At which biaxial strain in the (001) plane does the volume per atom of YSc4N5 (C2/m) come to 11.890 Å³, to within 0.030 Å³? Calculations with LDA in SIESTA are used to answer this. Calculations are available only at the following settings: -2, -1, 0, +1 and +2 %.

At 0 %, the initial calculation yields 11.552 Å³. So far the result is too low. It is known that stretching a crystal usually gives it more volume. The search therefore moves to +1 %, which yields 11.730 Å³. A linear estimate based on the last two results places the target near +1.9 %. The closest setting that can be used is +2 %, and it yields 11.907 Å³. This value meets the target of 11.890 Å³ within the tolerance, which concludes the search.